At which strain along [010] under uniaxial stress does the volume per atom of Si5Ge6Sn (Cm) reach 22.547 Å³, within 0.010 Å³? Calculations with PBEsol in GPAW answer this. Calculations are available only at the following settings: -0.5, 0, +0.5 and +1 %.

A first calculation at 0 % yields 22.475 Å³. The value so far is too low. Since stretching a crystal usually gives it more volume, the next run moves to +0.5 %, which gives 22.540 Å³. With this value inside the tolerance, no further runs are needed.